Calculations with rVV10 in the unnamed plane-wave code are used to find the biaxial strain in the (0001) plane at which the density of ZrSn3Se8 (P-3m1) equals 5.526 g/cm³ to within 0.008 g/cm³. Only -1.5, -0.75, 0, +0.75 and +1.5 % are available as settings for the runs.

The first run, at -0.75 %, gives 5.608 g/cm³. The result so far is too high, and stretching a crystal usually lowers its density. On that basis the search continues with 0 %, which returns 5.566 g/cm³. A straight line through the last two runs reaches the target at about +0.71 %. The nearest available setting, +0.75 %, gives 5.524 g/cm³. This agrees with the target within tolerance, which ends the search.

The table below lists all runs described above, in the order in which they were made.

| strain (%) | density (g/cm³) |
|---|---|
| -0.75 | 5.608 |
| 0 | 5.566 |
| 0.75 | 5.524 |